This search looks for the biaxial strain in the (110) plane at which the mean nearest-neighbour distance of AlAs (zinc blende) comes to 2.468 Å, within 0.002 Å. Each run uses PET-OMat-S in UPET 0.3.1. Only the values -2.4, -1.6, -0.8 and 0 % can be sampled in the calculations.

At 0 %, the first run gives 2.482 Å.

The value so far is too high. We know that stretching a crystal usually moves its atoms apart. The next run therefore used -0.8 %. It gave 2.469 Å.

This meets the target of 2.468 Å within the tolerance. The search ends.